At what share of Mg replaced by Ca does the mean nearest-neighbour distance of Mg3CdI2N2 (Cmm2) reach 2.271 Å, within 0.008 Å? We answer this with PBEsol calculations in VASP. Runs are limited to 0, 33.3, 66.7 and 100 %, and no intermediate settings are available.

A first calculation is made at 100 % and gives 2.424 Å. At the extreme setting used first, the value was too high. Settings on one side are therefore the only ones left, and 33.3 % was tried next. It gave 2.301 Å.

Moving further in the same direction, to 0 %, is the next step, since the last one was right but insufficient. It gives 2.266 Å. This lies within the tolerance, and the search is complete after three runs in total. The interpolated setting for exactly 2.271 Å is about 4.8 %.